Adjusting the biaxial strain in the (001) plane to set the maximum zone-centre phonon frequency without LO shift of GaInSbAs (Pmm2)

The search concerned GaInSbAs (Pmm2): at which biaxial strain in the (001) plane would its maximum zone-centre phonon frequency without LO shift be 223.9 cm⁻¹, within 0.5 cm⁻¹? It was carried out with PET-OMAD-S in UPET 0.3.1. No settings other than -1.5, -0.75, 0, +0.75 and +1.5 % could be used for the runs.

The value obtained in the first run, at +0.75 %, was 216.6 cm⁻¹. The value was too low. Since one run alone did not indicate the direction, a second one followed at +1.5 %, giving 214.2 cm⁻¹. By a linear estimate through the last two points, the target lay at about −1.53 %. At −1.5 %, the nearest setting that could be used, the result was 224.1 cm⁻¹. This result met the target of 223.9 cm⁻¹ within the tolerance, which ended the search after three runs.